One candidate at a time, the effective hole mass of 10 crystals of two elements is calculated with rev-vdW-DF2 in Quantum ESPRESSO 7.5 until one lies within 0.09 mₑ of 0.86 mₑ.

The table below lists the minimum direct gap for each candidate, taken from earlier calculations.

| candidate | minimum direct gap (eV) |
|---|---|
| MgCl2 (R-3m) | 5.3 |
| Y2Se3 (Pnma) | 0.4 |
| WSe2 (P6_3/mmc) | 1.5 |
| Na2S (rutile) | 1.8 |
| GeP (C2/m) | 0.4 |
| BeCl2 (Ibam) | 6.6 |
| Sn5O6 (P2_1/c) | 1.9 |
| PtS2 (P6_3mc) | 0.9 |
| SnS (Pnma) | 0.9 |
| GeF2 (P2_12_12_1) | 4.4 |

In earlier results for crystals of two elements, the effective hole mass is mostly larger where the minimum direct gap is larger. This is used to choose the next candidate. For Na2S, the first candidate, the effective hole mass comes out as 0.99 mₑ. The value lies above the target, so the search turns to a smaller minimum direct gap and takes WSe2, at 1.5 eV. This gives 0.90 mₑ. Thus the crystal being looked for is found after two runs.